### The share of As replaced by P at which BeGeAs2 (R3m) reaches a target volume per atom

Which share of As replaced by P gives BeGeAs2 (R3m) a volume per atom of 19.0 Å³, within 0.1 Å³? We address this with PET-OMat-S calculations in UPET. Calculations are available only at 0, 25, 50, 75 and 100 %.

At 75 %, the first calculation yields 18.4 Å³.

The first value is too low. To learn which way to move, we run at 50 %. This gives 19.0 Å³.

It matches 19.0 Å³ within the tolerance. The search ends after two runs.